### Screening crystals of space group R3m for a target maximum zone-centre phonon frequency without LO shift

Calculations with MACE-MPA-0 in MACE 0.3.16 are used to identify which of 11 crystals of space group R3m has a maximum zone-centre phonon frequency without LO shift of 358.72 cm⁻¹, within 20.00 cm⁻¹. The candidates are treated one at a time.

Earlier calculations provide the mean nearest-neighbour distance for each candidate, as given in the following table.

| candidate | mean nearest-neighbour distance (Å) |
|---|---|
| AlIn4Sb5 | 2.80 |
| AlIn4As3P2 | 2.56 |
| InBSb2 | 2.44 |
| Ge2TeSe | 2.77 |
| CaMgSO | 2.43 |
| Ga2In5Sb7 | 2.79 |
| AlBN2 | 1.64 |
| Zn6CdTe5Se2 | 2.62 |
| AlPN2 | 1.86 |
| Si3Ge5C2 | 2.16 |
| Zr2CoAuSn2 | 2.63 |

Among crystals of space group R3m, a larger mean nearest-neighbour distance has mostly gone with a lower maximum zone-centre phonon frequency without LO shift in earlier results, and the search makes use of this.

Starting with AlIn4Sb5, the calculation gives a maximum zone-centre phonon frequency without LO shift of 283.55 cm⁻¹. With the value too low, Zr2CoAuSn2 is chosen next for its smaller mean nearest-neighbour distance of 2.63 Å. Its result is 231.47 cm⁻¹. The result for Zr2CoAuSn2 does not follow the rule of thumb, as it moved away from the target. The mean nearest-neighbour distance is therefore not all that matters, and the search is continued. Since the value is too low, a candidate with a smaller mean nearest-neighbour distance follows, namely CaMgSO with 2.43 Å. The calculation gives 362.84 cm⁻¹. The search is complete, since this crystal meets the target, 358.72 cm⁻¹.